Question: at which share of S replaced by Te does the lattice parameter a of PdSeS (Pca2_1) reach 5.9731 Å, within 0.1000 Å? Calculations with PBEsol in VASP answer it. The calculations can be done at 0, 25, 75 and 100 % and at no other setting.

First run: 100 %, giving 6.3652 Å. A value that is too high at an end setting leaves one direction open. The search takes that direction. 25 % gives 5.7965 Å. Between 25 % and 100 % the value crosses the target. The run at 75 % gives 6.2803 Å. Neighbouring settings 25 % and 75 % bracket the target 5.9731 Å. Both results miss the tolerance. So no available setting works. The nearest result belongs to 25 %: 5.7965 Å. Interpolating linearly gives about 43 %.

The runs described so far are listed below in order.

| share replaced (%) | a (Å) |
|---|---|
| 100 | 6.3652 |
| 25 | 5.7965 |
| 75 | 6.2803 |